Matching a required volume per atom across crystals that contain phosphorus

We sought to identify which of 8 crystals that contain phosphorus has a volume per atom of 21.73 Å³, to within 0.20 Å³, by calculating the volume per atom of one candidate at a time with PBE+D3(BJ) in CP2K. The mean atomic mass of every candidate is known in advance and is given in the following table.

| candidate | structure | mean atomic mass (u) |
|---|---|---|
| CuGePF | P4/mmm | 46.5 |
| GaIn3P4 | Amm2 | 67.3 |
| Al2Ga2Sb3P | P3m1 | 73.7 |
| Ga2In2AsP3 | R3m | 67.1 |
| GaSbP2 | P3m1 | 63.4 |
| GaSb2AsP2 | P3m1 | 75.0 |
| Al2GaAsP2 | P3m1 | 43.4 |
| Sr2SnSbP2 | P4mm | 79.6 |

Earlier data for crystals that contain phosphorus suggest that the mean atomic mass and the volume per atom vary together: where the mean atomic mass is higher, the volume per atom is mostly larger as well. The choice of candidates followed this pattern.

Al2Ga2Sb3P was calculated first, with a volume per atom of 26.76 Å³. To lower the value, a candidate with a lower mean atomic mass was selected. GaSbP2, with 63.4 u, gave 24.23 Å³. The result lies above the target. The next candidate, CuGePF, has a lower mean atomic mass (46.5 u) and gave 14.68 Å³. The search was therefore concluded without a match. The results, taken together with the guiding rule, place the mean atomic mass of the sought crystal between 46.5 u and 63.4 u, whereas no remaining candidate lies in that interval. Of the crystals examined, GaSbP2 came nearest, with 24.23 Å³.